Picking one of the crystals of space group Pm-3m by its volume per atom

The task is to find, among 11 crystals of space group Pm-3m, a crystal whose volume per atom is 11.66 Å³ to within 0.70 Å³. Each candidate is calculated in turn with PBE, using VASP.

To guide the choice, the table below lists the mean atomic mass of each candidate, which is already known.

| candidate | mean atomic mass (u) |
|---|---|
| VPt3Si | 132.9 |
| Hf3B2 | 111.4 |
| Ti3Ta5 | 131.0 |
| Cu3OF3 | 37.7 |
| TlRh4 | 123.2 |
| Mo3N2 | 63.2 |
| K3SBr | 45.9 |
| BaTl3B | 152.3 |
| GaH6 | 10.8 |
| Cu3O2 | 44.5 |
| Zr4H | 73.2 |

Among crystals of space group Pm-3m, earlier results show that the volume per atom is mostly larger when the mean atomic mass is higher, which gives us a sensible order in which to test the candidates.

Our first choice is Zr4H. Its volume per atom is 18.84 Å³. Because the value is above the target, we look for a lower mean atomic mass and take Cu3OF3 (37.7 u). Its result is 11.11 Å³. This crystal is therefore the one we were looking for, and the search ends here.